Calculations with RPBE in GPAW are made, one candidate after another, to find which of 17 crystals of four elements reaches an effective hole mass of 1.83 mₑ within 0.08 mₑ. Before these calculations, the structures were relaxed with a different method, PBE.

Earlier calculations provide the minimum direct gap for every candidate. These values are given in the following table.

| candidate | structure | minimum direct gap (eV) |
|---|---|---|
| NaLaHf2S6 | Amm2 | 1.5 |
| Al3Ga3AsP5 | P1 | 1.7 |
| CsInTeSe | Fmmm | 1.7 |
| Ga3In4BN8 | Pm | 0.4 |
| TaNb2VO10 | Pm | 1.7 |
| ScGa2BP4 | Pm | 1.0 |
| Tl3BiSbCl9 | P3m1 | 2.8 |
| Li2TaNbS6 | R3 | 1.3 |
| Li2TaNbO6 | R3 | 4.1 |
| GaCuPCl | R3m | 1.5 |
| CsGaTeSe | Fmmm | 1.9 |
| YAl2GaN4 | Cmmm | 2.1 |
| Li2TaNbO6 | P4/m | 2.4 |
| ZrHfPb2O6 | P4mm | 2.5 |
| Al2In4AsP5 | Pm | 0.9 |
| Si2GeSnO8 | Pmmm | 1.6 |
| Mg2SiGeO6 | R3 | 4.7 |

The choice follows a trend seen in earlier results for crystals of four elements, in which a larger minimum direct gap mostly goes with a larger effective hole mass.

The first calculation concerns CsGaTeSe, and the result is 0.57 mₑ.

Being too low, this result points to a crystal with a larger minimum direct gap. The choice falls on Li2TaNbO6 (R3) (4.1 eV), which yields 1.86 mₑ.

The search thus ends with this crystal, whose value matches the target of 1.83 mₑ within the tolerance.